## A target shear modulus in crystals of space group Pmma

Which of these 11 crystals of space group Pmma has a shear modulus of 38.8 GPa, within 4.0 GPa? We'll check them one by one, using MACE-MPA-0 in MACE. First, the mean nearest-neighbour distance of each candidate. These come from earlier calculations.

```
candidate  mean nearest-neighbour distance (Å)
PdPt3SiGe                                2.519
Y2MnCo2Ni                                2.670
SrCaGe2O6                                2.059
Fe3Co2Rh                                 2.498
ZrAlFe4                                  2.510
HfNi2Si                                  2.442
ZrTaNb2W2                                2.833
ScVSi2                                   2.607
InPd2Sb                                  2.764
AgAu3Sn4                                 2.867
NbVN2                                    2.124
```

Earlier results for crystals of space group Pmma show a pattern. Those with a larger mean nearest-neighbour distance mostly have a lower shear modulus. We use that to pick the next candidate.

1. The first run is ZrAlFe4, and it gives 66.6 GPa.
2. That's above the target. We go for a larger mean nearest-neighbour distance: Y2MnCo2Ni, with 2.670 Å. Result: 36.1 GPa.

So the answer is Y2MnCo2Ni, with 36.1 GPa. We needed two runs to get there.